## Picking a crystal from crystals that contain molybdenum by its transverse speed of sound

Which of 14 crystals that contain molybdenum had a transverse speed of sound of 2.88 km/s, within 0.07 km/s? To find out, we calculated the transverse speed of sound of one candidate at a time, using PBEsol in the unnamed code.

We already had the mean atomic mass of all candidates, as shown in the table below.

\begin{tabular}{lr}
\hline
candidate & mean atomic mass (u) \\
\hline
VMoSi2Ge2 (Aem2) & 58 \\
MoB2 (P6/mmm) & 39 \\
VMoSiC (P3m1) & 47 \\
AlNiRuMo (P4mm) & 71 \\
CoRuMo2 (P4/mmm) & 88 \\
TaMo3N4 (P-3m1) & 66 \\
Pt4Mo (I4/m) & 175 \\
Ti2AlMo (P4/mmm) & 55 \\
AlMoN2 (P3m1) & 38 \\
RhIrMo6 (P-4m2) & 109 \\
W5Mo3 (R32) & 151 \\
TaMo2 (P-3m1) & 124 \\
HfMoSi (Fmmm) & 101 \\
Ti2NbMoN4 (Cmmm) & 43 \\
\hline
\end{tabular}

Our choice was guided by earlier results for crystals that contain molybdenum. In those, a higher mean atomic mass had mostly come with a lower transverse speed of sound.

1. The search started with VMoSi2Ge2. The calculation gave 4.53 km/s.
2. The result was above the target. We therefore picked Pt4Mo, with a higher mean atomic mass of 175 u, and got 2.56 km/s.
3. A straight line through the last two results gave about 156 u for the mean atomic mass we needed. The closest candidate still available was W5Mo3, at 151 u, and it gave 2.83 km/s.

This was the crystal we had been looking for, so the search stopped here.